At which biaxial strain in the (0001) plane does the strain normal to the plane of Na3P (P6_3/mmc) reach −0.349 %, within 0.040 %? Calculations with r2SCAN in GPAW answer this. The available settings are -2, -1, +1 and +2 %, and no others.

We begin at −2 % and get 0.454 %. At this point the value is too high. The next setting follows from a known fact: a crystal that is stretched in a plane usually gets thinner across it. So we take +1 %. This gives −0.189 %. The last two runs give a straight line. It reaches the target at about +1.7 %. We run at +2 %, the nearest setting, and get −0.355 %. The result is close enough to −0.349 %. The search ends after three runs.